A density of 6.19 g/cm³, within 0.20 g/cm³, is the target for a search among 14 crystals of space group I-4m2. The calculations use PBE in VASP, one candidate after another. Known values of the mean atomic mass for all candidates:

| candidate | mean atomic mass (u) |
|---|---|
| Si6GeC7 | 23.2 |
| Hf2NbMoN4 | 75.2 |
| ScGeSbTe4 | 107.1 |
| GaIn2N3 | 56.9 |
| Al2GaP3 | 36.1 |
| GeSb2Te4 | 118.1 |
| SmGa3Cu | 84.6 |
| CaFeCoBi2 | 114.6 |
| Al3P2N | 26.2 |
| Ga3Sb2P5 | 60.8 |
| La2ZnMo3O10 | 49.4 |
| MgZn4S5 | 44.6 |
| ZnCdNi4O8 | 38.6 |
| MnMoN | 55.0 |

For crystals of space group I-4m2, earlier results link a higher mean atomic mass to a higher density in most cases. The choice of the next candidate follows this trend.

The first candidate is SmGa3Cu, with a density of 7.34 g/cm³. Too high, so the search moves to a lower mean atomic mass. The choice is Hf2NbMoN4, with 75.2 u, which gives 11.21 g/cm³. The rule of thumb fails for Hf2NbMoN4, whose result moved away from the target. The mean atomic mass does not settle the matter alone. Since the value lies above the target, Si6GeC7 is chosen next for its lower mean atomic mass of 23.2 u. It yields 3.60 g/cm³. The last two results, joined by a straight line, call for a mean atomic mass near 40.9 u. Among those left, ZnCdNi4O8 (38.6 u) is closest. It gives 5.97 g/cm³. The value is too low. With a higher mean atomic mass of 49.4 u, La2ZnMo3O10 is next and gives 6.26 g/cm³. This is the crystal that was looked for, and the search stops here.